## Searching among crystals that contain palladium for a particular transverse speed of sound

Which of 12 crystals that contain palladium has a transverse speed of sound of 1.806 km/s, within 0.040 km/s? I calculated the transverse speed of sound with PBEsol in VASP, one candidate at a time.

I started from earlier calculations, which provide the volume per atom of every candidate, as listed below.

```json
[
  {"candidate": "ScAlPd2 (Heusler)", "volume per atom (Å³)": 15.676},
  {"candidate": "BaPd2 (cubic Laves)", "volume per atom (Å³)": 20.538},
  {"candidate": "PdO (P4_2/mmc)", "volume per atom (Å³)": 12.286},
  {"candidate": "LaPd2Pb (P4/mmm)", "volume per atom (Å³)": 21.453},
  {"candidate": "BePd2 (I4/mmm)", "volume per atom (Å³)": 12.142},
  {"candidate": "ZnPd3 (Cmmm)", "volume per atom (Å³)": 14.198},
  {"candidate": "PdSi (CsCl type)", "volume per atom (Å³)": 13.789},
  {"candidate": "Pd6SiGe2 (P-6)", "volume per atom (Å³)": 14.506},
  {"candidate": "PdIrSi2 (Pmm2)", "volume per atom (Å³)": 13.650},
  {"candidate": "NiPd3 (Cu3Au type)", "volume per atom (Å³)": 13.618},
  {"candidate": "MgPdSb (half-Heusler)", "volume per atom (Å³)": 20.502},
  {"candidate": "SrPd (Cmcm)", "volume per atom (Å³)": 26.231}
]
```

For crystals that contain palladium, earlier results show a clear tendency: a larger volume per atom mostly comes with a lower transverse speed of sound. I let this guide the choice.

The search opens with Pd6SiGe2, whose transverse speed of sound turns out to be 2.142 km/s.

The value is too high, so the next candidate has a larger volume per atom: MgPdSb, at 20.502 Å³, giving 2.198 km/s.

The rule of thumb failed for MgPdSb, whose result moved away from the target. So the volume per atom is only part of the picture, and I continued. Since the value is too high, I chose SrPd, with a volume per atom of 26.231 Å³, which is larger. The result is 1.835 km/s.

That meets the target of 1.806 km/s, so this crystal is the one.